We have 9 crystals of space group Immm, and we want the one whose Fermi velocity comes to 3.719 ×10⁵ m/s, give or take 0.200 ×10⁵ m/s. Each candidate gets its own PBE calculation in CP2K 2026.2.

Each candidate's volume per atom is already known from earlier calculations, and the table collects them:

| candidate | volume per atom (Å³) |
|---|---|
| ZrNbGe2 | 18.4 |
| AgAuBi2 | 26.8 |
| VPt2 | 14.8 |
| AlMo3 | 15.7 |
| TaNbSi2 | 15.8 |
| ZrWGe2 | 17.7 |
| Ni2Mo | 12.4 |
| ZrTaSi2 | 17.0 |
| ZrNiGe2 | 17.3 |

We can use a trend from earlier results: among crystals of space group Immm, the volume per atom and the Fermi velocity mostly rise together. So when the Fermi velocity should be higher, we pick a candidate whose volume per atom is larger.

Starting with VPt2, the Fermi velocity is 4.510 ×10⁵ m/s. The result exceeds the target, so a smaller volume per atom is needed. Ni2Mo has 12.4 Å³ and gives 3.752 ×10⁵ m/s. Ni2Mo meets the target with 3.752 ×10⁵ m/s. That took two runs.